We want the minimum optical phonon frequency of Cu (hcp) to be 120.02 cm⁻¹, give or take 0.90 cm⁻¹. The setting we change is the biaxial strain in the (0001) plane. Each run is a PBEsol calculation in SIESTA. Pick from 0, +1.5, +3 and +4.5 %. Those are the only settings we can run.

At 0 %, the first run gives 112.36 cm⁻¹.

The first run sat at one end of the settings, and the value was too low. There is nowhere to go but the other way. So the next run uses +3 %, which gives 122.88 cm⁻¹.

From the last two runs, a linear estimate puts the target at about +2.2 %. We take +1.5 %, the closest available. It gives 120.01 cm⁻¹.

This is close enough to the target of 120.02 cm⁻¹, and we stop after three runs.